We seek the biaxial strain in the (0001) plane at which ScInN2 (R-3m) has a band gap of 3.602 eV, to within 0.010 eV. The band gap is calculated with GLLB-SC using GPAW. Before the calculations, each structure was relaxed using PBEsol. Consider only -0.75, 0, +0.75 and +1.5 %, since runs at any other setting are not possible here.

The run at 0 % returns 3.563 eV. The first value lies below the target. A second run at +0.75 % is needed to find the direction, and it yields 3.516 eV.

The line through the two most recent results meets the target at roughly -0.62 %. Rounded to an available setting, this is -0.75 %, giving 3.595 eV. Since this agrees with the target 3.602 eV within the tolerance, the search stops here.

For reference, every run is collected in the following table, in order of execution.

```
strain (%)  band gap (eV)
0                   3.563
0.75                3.516
-0.75               3.595
```